A search over single layers for a set ionisation energy

Exercise: which of 10 single layers has an ionisation energy of 7.4 eV, within 0.1 eV? The ionisation energy is calculated with rSCAN in GPAW, one candidate at a time. The structures used here come from an earlier relaxation with PBE.

Each candidate's band gap is known from earlier calculations and is shown in the table.

<table>
<tr><th>candidate</th><th>band gap (eV)</th></tr>
<tr><td>GaInSe2</td><td>1.8</td></tr>
<tr><td>MgCdCl4</td><td>4.8</td></tr>
<tr><td>Ga3TeSeS</td><td>2.1</td></tr>
<tr><td>Ga3TeSe2</td><td>2.0</td></tr>
<tr><td>TiSnS4</td><td>0.3</td></tr>
<tr><td>Ga6Te2Se3S</td><td>2.0</td></tr>
<tr><td>CrCl3</td><td>2.5</td></tr>
<tr><td>Ga3TeS2</td><td>2.1</td></tr>
<tr><td>HfTeSe</td><td>0.2</td></tr>
<tr><td>NbIrS4</td><td>0.3</td></tr>
</table>

To choose, we look at earlier results for single layers. There, a higher ionisation energy mostly goes with a larger band gap.

We start with GaInSe2. The result is 6.1 eV. The result lies below the target. So we turn to CrCl3, which has a larger band gap of 2.5 eV. Its value is 7.5 eV. This is the crystal sought. We found it after two runs.